## Search among crystals that contain sodium for a given mean nearest-neighbour distance

Among 12 crystals that contain sodium, one with a mean nearest-neighbour distance of 3.0091 Å, within 0.0400 Å, was sought by calculating candidates in sequence with UPET 0.3.1 and PET-MAD-S 1.6.

The following table gives the known mean atomic mass for every candidate.

| candidate | mean atomic mass (u) |
|---|---|
| NaMgF3 (Cmcm) | 21 |
| NaYAu5Ir5 (Cmm2) | 171 |
| NaPd2 (P6_3/mmc) | 79 |
| Na2CaIN (P4/mmm) | 45 |
| Na3Cu2F5 (I4/mmm) | 29 |
| NaLaTi2O6 (P4/mmm) | 35 |
| Na2In2GeS6 (Cc) | 49 |
| NaCd3 (Cu3Au type) | 90 |
| NaCdP (P6_3mc) | 55 |
| Na4BrCl3 (Pm-3m) | 35 |
| NaLaZn3CdP4 (Pm) | 59 |
| NaScHf2O6 (Pmm2) | 52 |

Earlier results show a tendency among crystals that contain sodium: a higher mean atomic mass mostly goes with a larger mean nearest-neighbour distance. This served as a guide for the choice. A first calculation for Na2In2GeS6 gave 2.4060 Å. As the result was below the target, the next candidate needed a higher mean atomic mass. NaCd3, with 90 u, gave 3.1791 Å. I estimated the required mean atomic mass at about 81 u with a straight line through the last two points. NaPd2, at 79 u, was the closest match left and gave 2.7957 Å. I found no crystal that meets the target of 3.0091 Å. Judging by the values obtained and by the rule used to choose candidates, the sought crystal would have a mean atomic mass from 79 u to 90 u. None of the candidates not yet computed lies in this interval. Of those computed, NaCd3 came closest, with 3.1791 Å.